**Search over share of In replaced by Al for a target mean nearest-neighbour distance in In4Sb3N (P-43m)**

Sought here is the share of In replaced by Al that gives In4Sb3N (P-43m) a mean nearest-neighbour distance of 2.243 Å within 0.010 Å. The values come from MACE-MPA-0 in MACE. At settings other than 0, 25, 50, 75 and 100 %, no runs can be done.

At 50 %, the first run gives 2.312 Å. Since the value is too high and a single run cannot tell the direction, 0 % is tried next, giving 2.488 Å. From the last two results, a straight line suggests roughly 70 %. The nearest choice is 75 %, which gives 2.271 Å. Since the last step fell short, the next run goes further, to 100 %, and gives 2.244 Å. This falls within the tolerance, so the search for 2.243 Å ends with four runs.